At which biaxial strain in the (001) plane does Pb2SeS (P4/mmm) have an in-plane stress of −1.1 GPa, within 0.2 GPa? The calculations below, done with TPSS in VASP 6.6.1, answer this. The setup allows runs at -1.5, -0.75, +0.75 and +1.5 % and at no other settings.

The first run, at +0.75 %, gives 1.0 GPa.
The value so far is too high. Since more stretching needs more tensile stress, the next run was −0.75 %, which gave −1.1 GPa.
This meets the target of −1.1 GPa within the tolerance, and the search stops after two runs.